The question was which of 8 crystals that contain silicon reaches an elastic constant C33 of 259 GPa within 7 GPa, and we answered it by calculating one candidate at a time with SevenNet-0 in SevenNet 0.13.0. From earlier calculations, the candidates have the following values of mean nearest-neighbour distance.

\begin{tabular}{lrr}
\hline
candidate & structure & mean nearest-neighbour distance (Å) \\
\hline
CoIrRu2Si8 & R-3m & 2.3727 \\
Si3GeSn2 & P3m1 & 2.4949 \\
Pd6Si2Ge & P-6 & 2.5012 \\
ZrTaSiC & R3m & 2.3573 \\
Sr3EuSi8 & R32 & 2.6638 \\
ZnPtSi2 & P-3m1 & 2.4838 \\
Ti3Co3SiGe2 & P-6 & 2.4234 \\
SiSn3O8 & R-3 & 1.9243 \\
\hline
\end{tabular}

For crystals that contain silicon, earlier results show a lower elastic constant C33 mostly where the mean nearest-neighbour distance is larger, so this trend guides the search.

A first calculation for ZnPtSi2 yields an elastic constant C33 of 224 GPa.

The result is under the target, so the next choice was CoIrRu2Si8, with its smaller mean nearest-neighbour distance of 2.3727 Å. It gives 264 GPa.

The result falls within the tolerance, so this is the crystal the search was looking for.